To find the pressure at which the maximum zone-centre phonon frequency without LO shift of SiO2 (P3_221) comes to 1126.3 cm⁻¹ (within 1.0 cm⁻¹), I did a series of PBEsol calculations with VASP 6.6.1. The setup allows runs at 0, 4, 8 and 12 GPa, but not at any other setting.

The first run, at 0 GPa, gave 1140.3 cm⁻¹. After the first result came back too high at an end of the range, the search could only go one way. 8 GPa was next in line and returned 1121.4 cm⁻¹.

With the target between the values at 0 GPa and 8 GPa, the next setting was 4 GPa, which gave 1125.9 cm⁻¹. This lands close enough to the target of 1126.3 cm⁻¹, and the search ended after three runs. An interpolation between the runs places exactly 1126.3 cm⁻¹ at about 3.89 GPa.